The task is to determine the biaxial strain in the (001) plane that brings the density of LaLuTa2O8 (C2) to 8.602 g/cm³, allowing a deviation of 0.020 g/cm³. Each run is a PBE calculation in VASP 6.6.1. Consider only -1, 0, +1 and +2 %, since runs at any other setting are not possible here.

A first calculation at 0 % gives 8.549 g/cm³. The current result is too low. It is known that stretching a crystal usually lowers its density. The search therefore moves to -1 %, which gives 8.641 g/cm³. No available setting meets the tolerance. The target 8.602 g/cm³ falls between the results for -1 % and 0 %, which are adjacent settings. The closest result is 8.641 g/cm³, at -1 %. A straight line between the two results gives about -0.6 % for the target.